**Search among crystals that contain hydrogen for a given mean nearest-neighbour distance**

Among 14 crystals that contain hydrogen, a crystal with a mean nearest-neighbour distance of 3.4021 Å ± 0.0500 Å is sought. Candidates are calculated one by one with SevenNet-0 in SevenNet 0.13.0. Each candidate is listed with its mean atomic mass, which is already known.

| candidate | structure | mean atomic mass (u) |
|---|---|---|
| NdHS | P4/nmm | 59.10 |
| NaZnHCl2 | Pmmm | 32.06 |
| RbNaHI | P4mm | 59.09 |
| Sr3MgHF7 | Amm2 | 35.10 |
| BaLiH3 | cubic perovskite | 29.46 |
| CsRb3H2Br2 | I4/mmm | 68.89 |
| Ti4H3F5 | P-43m | 24.12 |
| K3AgH2N2 | R3m | 31.90 |
| CrH2 | fluorite | 18.00 |
| MgAs2H4O8 | P-1 | 20.41 |
| Li4H3ClO3 | P2_1/m | 10.38 |
| ScH2F | P4/mmm | 16.49 |
| Mg2OsH6 | Fm-3m | 27.21 |
| NaH | rock salt | 12.00 |

The selection uses a trend seen in earlier results for crystals that contain hydrogen: a higher mean atomic mass mostly comes with a larger mean nearest-neighbour distance. The search begins with MgAs2H4O8, for which the calculated mean nearest-neighbour distance is 1.3507 Å. Too low. Moving to a higher mean atomic mass, NdHS (59.10 u) is calculated next and gives 2.5993 Å. The value is below the target. The next candidate, CsRb3H2Br2, has a higher mean atomic mass (68.89 u) and gives 3.3766 Å. With a deviation from 3.4021 Å inside the tolerance, this crystal is the one sought.